# Ionisation energy as a selection criterion for films that contain gallium

The aim is to identify which of 9 films that contain gallium has an ionisation energy of 5.160 eV, within 0.060 eV. The ionisation energy is calculated for one candidate at a time, using WC in GPAW. The crystal structures used in these calculations had previously been relaxed with PBEsol.

Values of the band gap from earlier calculations are available for each candidate and are shown in the table below.

<table>
<tr><th>candidate</th><th>crystal structure</th><th>film</th><th>band gap (eV)</th></tr>
<tr><td>Al2Ga3AsP4(010)</td><td>Cm</td><td>5.8 Å</td><td>0.342</td></tr>
<tr><td>GaIn2As2P(010)</td><td>Cm</td><td>4.2 Å</td><td>1.660</td></tr>
<tr><td>Al2GaIn2P5(010)</td><td>Cm</td><td>6.0 Å</td><td>0.561</td></tr>
<tr><td>AlGaO3(11-20)</td><td>R3c</td><td>4.9 Å</td><td>2.066</td></tr>
<tr><td>GaAlN2(11-20)</td><td>R3m</td><td>9.4 Å</td><td>2.111</td></tr>
<tr><td>Ga3As2P(100)</td><td>Pmn2_1</td><td>5.9 Å</td><td>0.225</td></tr>
<tr><td>AlGaInP3(11-20)</td><td>P3m1</td><td>5.9 Å</td><td>0.527</td></tr>
<tr><td>Ga4AsPN2(11-20)</td><td>–</td><td>7 Å, P at the surface</td><td>0.652</td></tr>
<tr><td>GaCl2(001)</td><td>Pnna</td><td>9.5 Å</td><td>3.805</td></tr>
</table>

Among films that contain gallium, a larger band gap has mostly been found together with a higher ionisation energy in earlier results, and the search is directed accordingly.

1. The first candidate is Al2Ga3AsP4(010), whose ionisation energy comes out as 5.456 eV.
2. This is too high, so a crystal with a smaller band gap is chosen next: Ga3As2P(100), with a band gap of 0.225 eV. It gives 5.152 eV.

This is the crystal that was sought, and the search concludes here.